I want to know at which biaxial strain in the (001) plane the band gap of ZrO2 (I4_1/amd) reaches 5.50 eV, within 0.02 eV. I answer this with G0W0@PBE calculations in VASP. I used structures relaxed with PBEsol as input for these calculations. The available runs cover -1, 0, +1 and +2 % and nothing in between.

My first calculation is at 0 %. It gives 5.65 eV. That is too high, and one run does not tell me which way to go, so I try +2 % next. It gives 5.38 eV.

Drawing a straight line through the last two results puts the target at about +1.1 %. At +1 %, the nearest setting I can use, the result is 5.51 eV. That is close enough, so no further runs were needed.